# Selecting from crystals that contain sulfur by band gap

Among 10 crystals that contain sulfur, we look for a band gap of 2.389 eV, give or take 0.070 eV. The candidates are calculated one after another using BLYP+D3 in SIESTA 5.4.2. Earlier calculations give the volume per atom of each candidate, listed below.

| candidate | structure | volume per atom (Å³) |
|---|---|---|
| Zn3CdSeS3 | Cm | 22.3 |
| Mg3ZnSO3 | Amm2 | 11.8 |
| Cd6TeS5 | Cm | 27.1 |
| Mg3ZnS2O2 | Cmmm | 14.4 |
| Mg2Zn2SeS3 | P3m1 | 22.3 |
| ZnS | P6_3mc | 19.6 |
| Zn6Cd2TeSeS6 | Pm | 23.0 |
| MgS | rock salt | 18.3 |
| Zn3CdTeS3 | R3m | 23.8 |
| Cd6SeS5 | Cm | 26.2 |

We let earlier results for crystals that contain sulfur guide the choice. In those, the ones with a larger volume per atom mostly have a smaller band gap.

We start with Zn3CdSeS3, whose band gap comes out as 1.455 eV. That is too low, so the next candidate should have a smaller volume per atom: MgS, with 18.3 Å³. It gives 2.701 eV. The last two results, joined by a straight line, call for a volume per atom of about 19.3 Å³. We take ZnS, the nearest remaining match at 19.6 Å³, and get 2.304 eV. After three runs, the search ends without a match. Judging by the results so far and the rule that guided the search, the crystal we want should have a volume per atom between 18.3 Å³ and 19.6 Å³, but none of the untried candidates falls in that range. The closest result came from ZnS, at 2.304 eV.